### LuBi2ClO4 (P4/mmm): setting the static permittivity by biaxial strain in the (001) plane

This section looks for the biaxial strain in the (001) plane that brings the static permittivity of LuBi2ClO4 (P4/mmm) to 25.28 within 0.20. Each run is a PBE calculation in VASP 6.6.1. The available settings are -1.5, -1, -0.5 and 0 %. Nothing in between can be computed.

At 0 %, our first calculation gives 26.55. The first run used the setting at one end of the range, and its result was already too high. That leaves only the settings on one side, so the next run uses −1 %, which gives 24.38. A straight line through the last two runs reaches the target at about −0.59 %. The nearest setting available is −0.5 %, which gives 25.36. That falls within the tolerance, so the search is finished.